## The strain along [010] under uniaxial stress needed for a given volume per atom of TiNbSi2Ge2 (C2)

Calculations with r2SCAN in GPAW are used to find at which strain along [010] under uniaxial stress the volume per atom of TiNbSi2Ge2 (C2) equals 15.05 Å³, within 0.01 Å³. Calculations are available only at -2.4, -1.6, -0.8 and 0 %.

The calculation at 0 %, the first in the series, gives 15.15 Å³. The value found up to this point is too high. Stretching a crystal usually gives it more volume, so the search moves to −0.8 %, where the result is 15.05 Å³. The target is reached within the tolerance, and the search finishes here.